### Crystals of space group Pnma screened by band gap

We seek, among 14 crystals of space group Pnma, one whose band gap is 2.725 eV within 0.300 eV, calculating the band gap of one candidate at a time with HSEsol in VASP. Before these calculations, the structures had been relaxed with PBEsol.

Known in advance, the mean atomic mass of every candidate:

```
candidate  mean atomic mass (u)
HfPdSi                    104.3
LaScO3                     46.4
MnAs                       64.9
RbLiO                      36.1
HfSnS3                     78.7
LiNiPO4                    22.9
HfPtSi                    133.9
LaLuO3                     72.4
Sr2Si                      67.8
SrSnS3                     60.5
LiMgPO4                    18.0
CrPbO4                     53.9
VO2                        27.6
CaF2                       26.0
```

Earlier results for crystals of space group Pnma show that those with a higher mean atomic mass mostly have a smaller band gap. This guides the choice among the candidates. First candidate: CaF2, with a band gap of 9.894 eV. Too high, so a crystal with a higher mean atomic mass is next: HfPdSi, with mean atomic mass 104.3 u. It gives 0.000 eV. Estimate (straight line, last two results): mean atomic mass of 82.7 u. Remaining candidate closest to it: HfSnS3, 78.7 u. Result: 1.420 eV. The last two results, joined by a straight line, place the target near a mean atomic mass of 55.2 u. CrPbO4, with 53.9 u, comes nearest and gives 2.825 eV. This meets the target of 2.725 eV, so the search ends with this crystal.